Among 8 crystals that contain tungsten, a crystal with a transverse speed of sound of 1.55 km/s, within 0.05 km/s, was sought. Candidates were calculated one after another using SevenNet-0 in SevenNet.

For each candidate, the mean atomic mass was known beforehand:

| candidate | mean atomic mass (u) |
|---|---|
| TiTaCo9W (P4mm) | 78.59 |
| TaCuW2 (P4mm) | 153.04 |
| Ta5RuW4 (P4/mmm) | 174.12 |
| TaW2Mo (P4/mmm) | 161.15 |
| TaW2Mo (P2/m) | 161.15 |
| AlW2Mo3 (Pm) | 113.75 |
| WMoN2 (Pmm2) | 76.95 |
| ZrHfW2N4 (P-3m1) | 86.68 |

For crystals that contain tungsten, earlier results indicated that transverse speed of sound mostly fell as mean atomic mass rose, with a higher mean atomic mass giving a lower transverse speed of sound. Candidates were chosen accordingly.

For the first candidate, ZrHfW2N4, the calculated transverse speed of sound was 2.72 km/s.

Being too high, the value called for a crystal with a higher mean atomic mass. Ta5RuW4, at 174.12 u, was chosen and gave 1.56 km/s.

This crystal met the tolerance, and the search ended with it. In total, two runs were made.